# Finding the right biaxial strain in the (001) plane for a chosen strain normal to the plane in Si3Sn9O16 (C222)

The aim here is to find the biaxial strain in the (001) plane at which Si3Sn9O16 (C222) has a strain normal to the plane of 0.54 %, give or take 0.09 %, using calculations with PET-MAD-S 1.6 in UPET 0.3.1. The calculations can only be run at a fixed set of settings, however: -3, -1.5, +1.5 and +3 %.

A first calculation at +1.5 % comes out at -0.43 %.

At this point the value is too low. It is well established that a crystal that is stretched in a plane usually gets thinner across it, so -1.5 % is the sensible next step. It gives 0.48 %.

This falls within the tolerance of the target, and the search ends after two runs.